At which biaxial strain in the (001) plane does the effective electron mass of ZrHfO4 (Pmmn) equal 0.90 mₑ, within 0.01 mₑ? Calculations with revTPSS in VASP settle it. All structures had first been relaxed with PBEsol. Only -3, -2, -1 and 0 % can be used. Other settings are not available for runs.

The opening run uses -3 %. It yields 1.03 mₑ.

No setting lies past the one used first. That first value was too high. The search can therefore move in one direction only. It moves to -1 %, which gives 0.93 mₑ.

The last two runs define a straight line. It meets the target near -0.4 %. The run is made at 0 %, the nearest setting, and gives 0.90 mₑ.

This lies within the tolerance. The search took three runs.